**Search among crystals that contain germanium for a wanted band gap**

One candidate at a time, the band gap is calculated with PBEsol+D3(BJ) in SIESTA 5.4.2 until one of 11 crystals that contain germanium gives 3.180 eV within 0.070 eV. Geometries come from an earlier relaxation with PBE. Known in advance for all candidates: the mean atomic mass.

| candidate | mean atomic mass (u) |
|---|---|
| Na4SiGeSO5 (Cm) | 25 |
| Na4SiGeO6 (Cm) | 24 |
| GeSnC2 (P6_3mc) | 54 |
| SiGe3O8 (P3m1) | 31 |
| GeSnO4 (Pmn2_1) | 43 |
| Si3Ge3N8 (C2) | 30 |
| SiGeO4 (Cmmm) | 27 |
| Na4SiGeS6 (Cm) | 32 |
| Si3GeO8 (P3m1) | 24 |
| Na4SiGeS5O (Cm) | 31 |
| Si3Ge3N8 (Pm) | 30 |

Among crystals that contain germanium, those with a higher mean atomic mass have mostly had a smaller band gap in earlier results. The choice follows this trend.

Starting with SiGe3O8, the band gap comes out as 2.511 eV.

A lower mean atomic mass should raise the result. Candidate Na4SiGeSO5 (25 u) gives 2.690 eV.

Since the value is below the target, Na4SiGeO6 follows, with its lower mean atomic mass of 24 u. It gives 3.172 eV.

This crystal is the one sought. Search complete.